A search of crystals of space group P2_1 for a specified shear modulus

Which of 12 crystals of space group P2_1 has a shear modulus of 39.19 GPa, within 3.00 GPa? We calculated the shear modulus with PBE in VASP, one candidate at a time.

Values of the volume per atom from earlier calculations are collected for all candidates in the following table.

```
candidate	volume per atom (Å³)
HfSiN2O	15.85
LuTaO4	11.76
TiSiN2O	14.39
Ru2Sb2TeS	20.79
HfWO4	11.11
Zr2TeSO2	17.37
CsSbH2O4	18.57
ZrSiN2O	16.08
Al2GaAsN2	14.15
CsAsH2O4	17.05
LuNbO4	11.79
Ir2SiGe	14.25
```

For crystals of space group P2_1, earlier results indicate that the shear modulus is mostly lower where the volume per atom is larger. The search made use of this relation.

We began with HfSiN2O, for which the shear modulus is 42.79 GPa.

The value lies above the target. The next candidate, CsAsH2O4, has a larger volume per atom of 17.05 Å³ and gives 7.24 GPa.

Fitting a straight line to the last two points, the target corresponds to a volume per atom near 15.97 Å³. ZrSiN2O, at 16.08 Å³, is the nearest candidate left and yields 39.13 GPa.

The result lies within the tolerance, and this crystal is therefore the one sought.